Selecting from crystals that contain selenium a crystal with a chosen minimum direct gap

The task is to find which of 8 crystals that contain selenium has a minimum direct gap of 2.316 eV, within 0.040 eV. The minimum direct gap is calculated with revPBE in GPAW 26.7.0, one candidate at a time. A word on the structures: they were relaxed with LDA before the calculations reported here. The table below gives the mean atomic mass of each candidate, which is known beforehand.

<table>
<tr><th>candidate</th><th>structure</th><th>mean atomic mass (u)</th></tr>
<tr><td>Bi5SbTe5Se4</td><td>Cm</td><td>141.4</td></tr>
<tr><td>Sc5SbTe5Se4</td><td>Cm</td><td>86.7</td></tr>
<tr><td>Na2Li2TeSe</td><td>P4mm</td><td>44.4</td></tr>
<tr><td>Na2Cu2TeSe</td><td>P4mm</td><td>63.3</td></tr>
<tr><td>Na2Ag2TeSe</td><td>P4mm</td><td>78.0</td></tr>
<tr><td>ZnCdSe2</td><td>R3m</td><td>83.9</td></tr>
<tr><td>ZnCd2SeS2</td><td>Cm</td><td>72.2</td></tr>
<tr><td>Mg3Cd4HgSe8</td><td>Pm</td><td>84.7</td></tr>
</table>

In earlier results for crystals that contain selenium, the crystals whose mean atomic mass is higher mostly have a minimum direct gap that is smaller. This trend guides the choice.

The first candidate is Na2Cu2TeSe, whose minimum direct gap comes out as 0.478 eV. The value falls short, so we pick Na2Li2TeSe, whose mean atomic mass is lower at 44.4 u. It yields 2.321 eV. This crystal satisfies the search, which ends here after two runs.